At which biaxial strain in the (001) plane does the Fermi velocity of LuZn (CsCl type) reach 3.73 ×10⁵ m/s, within 0.02 ×10⁵ m/s? This was determined with PBEsol calculations in VASP 6.6.1. Only the settings -2.4, -1.6, -0.8 and 0 % were accessible in the calculations.

Starting at 0 %, the calculation yields 4.05 ×10⁵ m/s. Here the opening run sat at a limit of the range and came out too high. The search therefore turns to the remaining side, where −1.6 % gives 3.82 ×10⁵ m/s. From a straight line through the two most recent results, the target should be met at roughly −2.23 %. At −2.4 %, the nearest available setting, the result is 3.73 ×10⁵ m/s. That is close enough to 3.73 ×10⁵ m/s, and the search concludes after three runs.